Searching crystals that contain cadmium for a target density of states near the Fermi level

Search over 11 crystals that contain cadmium. Target density of states near the Fermi level: 0.44 states/eV per atom within 0.01 states/eV per atom. Each candidate is a separate rev-vdW-DF2 calculation in Quantum ESPRESSO.

The mean nearest-neighbour distance of each candidate is known from earlier calculations. The table below lists them.

| candidate | structure | mean nearest-neighbour distance (Å) |
|---|---|---|
| Cd2TeSe | P4/nmm | 2.83 |
| CdGeSe | P3m1 | 2.79 |
| CdSnTeSe | P-6m2 | 2.79 |
| CdSiTe2Se | R3m | 2.78 |
| CdSiSe2 | P-6m2 | 2.53 |
| ZnCdO2 | P4/mmm | 2.12 |
| CdSiS2 | P-6m2 | 2.38 |
| CdSnPCl | P3m1 | 2.77 |
| CdCuH2F2 | Cmmm | 1.91 |
| Cd2Si2Sb3I3 | Cm | 2.81 |
| CdTe | rock salt | 3.04 |

Guide for this search: among crystals that contain cadmium, those with a larger mean nearest-neighbour distance mostly have a higher density of states near the Fermi level. This comes from earlier results.

The search starts with CdSiSe2, which gives 0.26 states/eV per atom. Too low. So the next pick has a larger mean nearest-neighbour distance. CdTe, with 3.04 Å, gives 0.44 states/eV per atom. This is the crystal that was looked for. The search ends here.